The task is to find the biaxial strain in the (001) plane giving AlGaIn2Sb4 (Amm2) a volume per atom of 32.23 Å³, to within 0.02 Å³. Runs are done with r2SCAN in VASP. The available settings are limited to -0.5, 0, +0.5 and +1 %.

The first run, at 0 %, gives 32.08 Å³. It is known that stretching a crystal usually gives it more volume. With the value too low, the next setting is +1 %, and it gives 32.40 Å³. The last two runs, joined by a straight line, point to about +0.47 %. The nearest setting available is +0.5 %, which gives 32.24 Å³. This is within tolerance of the target, so the search ends.